# Matching a required effective hole mass within a set of crystals of space group Pmn2_1 that contain oxygen

Which of 11 crystals of space group Pmn2_1 that contain oxygen reaches an effective hole mass of 1.119 mₑ within 0.050 mₑ? I address this with PBEsol calculations in GPAW 26.7.0, one candidate after another. From earlier calculations, I have the following values of band gap for the candidates.

```
candidate  band gap (eV)
WSnO5                0.7
BaSrO4               2.5
HfMoO5               0.7
TiSiO4               1.7
LaLu2YO6             4.4
TiGeO4               1.6
ZrGeO4               1.9
TaVO5                1.6
AlHO2                5.9
GeSnO4               1.0
La2SeSO              1.8
```

For crystals of space group Pmn2_1 that contain oxygen, earlier results indicate that the effective hole mass is mostly smaller where the band gap is larger. This guides my choice.

I begin with TiSiO4 and find an effective hole mass of 1.698 mₑ. With the result above the target, I move to BaSrO4, whose band gap of 2.5 eV is larger. The calculation gives 2.254 mₑ. Contrary to the rule of thumb, BaSrO4 lies further from the target, which shows that the band gap alone does not decide the outcome. Since the value is too high, the next candidate should have a larger band gap. I take LaLu2YO6 (4.4 eV), which yields 1.123 mₑ. I therefore take this crystal as the one I was looking for, since its result meets the target within the tolerance. In total I made three runs.